The question is at what pressure the volume per atom of TiTaWN3 (Pm) reaches 9.935 Å³, to within 0.006 Å³. It is answered by calculations with PBEsol in Quantum ESPRESSO 7.5. For reference, the available settings are 0, 1.5, 3 and 4.5 GPa, and no others.

We begin at 0 GPa, which gives 10.017 Å³. Current result too high. Physically, pressure lowers the volume per atom. That points towards 1.5 GPa, which returns 9.975 Å³. A straight line through the last two runs reaches the target at about 2.9 GPa. The nearest setting available is 3 GPa, which gives 9.934 Å³. Inside the tolerance, so no further runs are needed. Three runs in all.